We ask at which strain along [111] under uniaxial stress the mean nearest-neighbour distance of ZnO (zinc blende) reaches 1.966 Å, within 0.001 Å, and answer this with PBEsol calculations in GPAW. It should be kept in mind that the calculations were restricted to -4.5, -3, -1.5 and 0 %.

We begin at 0 %, where the calculation yields 1.971 Å.

The current value is too high, and the physics offers a clear guide here: stretching a crystal usually moves its atoms apart. Following this, the search turns to -1.5 %, where the value is 1.966 Å. With the result now inside the tolerance, the search ends. It required two runs in all.